Out of 11 crystals of space group Fm-3m that contain bromine, we want the one with a band gap of 2.1 eV, within 0.1 eV. Candidates are calculated in turn with r2SCAN, using the unnamed code.

Earlier calculations give the volume per atom of each candidate. The table below lists them.

```
candidate   volume per atom (Å³)
Cs2SnBr6                    36.8
Cs2PtBr6                    35.0
Cs2AlCuBr6                  29.4
Cs2ZrBr6                    36.9
Cs2SeBr6                    35.8
K2OsBr6                     30.8
K2SeBr6                     32.2
Cs2OsBr6                    34.7
Cs2InAgBr6                  33.9
Na2OsBr6                    29.4
Rb2OsBr6                    32.1
```

In earlier results for crystals of space group Fm-3m that contain bromine, the band gap was mostly larger where the volume per atom was larger. This tells us which candidate to try next.

We start with Cs2ZrBr6: 3.2 eV.

Too high, which points to a smaller volume per atom. Cs2InAgBr6, at 33.9 Å³, gives 0.8 eV.

Fit a straight line to the last two results and the target falls at a volume per atom of roughly 35.5 Å³. We take Cs2SeBr6, with 35.8 Å³, and get 2.1 eV.

So this crystal is the one we were looking for.